# A search for a target density of Ta2W2Mo (I4mm) by adjusting the biaxial strain in the (001) plane

Calculations with PBE in VASP are used to find the biaxial strain in the (001) plane at which Ta2W2Mo (I4mm) has a density of 15.9 g/cm³, to within 0.1 g/cm³. At settings other than 0, +1, +2 and +3 %, no runs could be done.

We start at 0 %, which gives 16.3 g/cm³.

Up to this point the value was too high. It is known that stretching a crystal usually lowers its density, so the search moved to +2 % and obtained 15.9 g/cm³. This is within the tolerance, so the search ended after two runs.